### Searching over strain along [010] under uniaxial stress for a target band gap in SnS (Pnma)

I looked for the strain along [010] under uniaxial stress at which SnS (Pnma) has a band gap of 1.876 eV, allowing 0.006 eV either way, and used B3PW91 in PySCF 2.15.1 for every run. I took the crystal structures as relaxed with HSE06 and did not relax them again. The settings are limited to -2.25, -1.5, -0.75 and 0 %, so any run has to use one of them.

My first run was at 0 %. It gave 1.923 eV.

Starting from the extreme setting gave a result above the target, so there was only one direction left to go. I moved to -1.5 %, and the result was 1.837 eV.

A straight line through the last two runs reaches the target at about -0.82 %. The nearest setting available is -0.75 %, and it gave 1.880 eV.

Since this lies within the tolerance, no further runs were needed. The search took three runs in total.